For Ba2ZrPbO6 (P4/mmm), we looked for the biaxial strain in the (110) plane at which the in-plane stress was 1.2 GPa, give or take 0.3 GPa. We ran PBE in VASP 6.6.1 at one setting after another. We restricted ourselves to -1, -0.5, +0.5 and +1 %, because no calculations could be carried out at any other setting.

The first run, at +1 %, gave 2.5 GPa. At this point the value was too high. We knew that more stretching needs more tensile stress, so we chose +0.5 % as the next setting, on the side that this pointed to. It gave 1.3 GPa. Since this was close enough to the target of 1.2 GPa, no further runs were needed.